## The in-plane stress of NiPSe3 (R-3) as a function of biaxial strain in the (0001) plane

For NiPSe3 (R-3), we seek the biaxial strain in the (0001) plane at which the in-plane stress comes to −2.162 GPa within 0.200 GPa, using rev-vdW-DF2 calculations in VASP. Calculations are available only at -1.5, -0.75, +0.75 and +1.5 %, so the answer must be chosen from these settings.

Starting at +1.5 % gives 2.060 GPa.

The value so far is too high. Since more stretching needs more tensile stress, the next run uses −0.75 %, which gives −1.114 GPa.

From a linear estimate based on the last two runs, the target should lie near −1.49 %. The run at −1.5 %, the nearest available setting, gives −2.283 GPa.

With this result inside the tolerance, the search stops.

All runs discussed so far are collected in the following table in chronological order.

| strain (%) | in-plane stress (GPa) |
|---|---|
| 1.5 | 2.060 |
| −0.75 | −1.114 |
| −1.5 | −2.283 |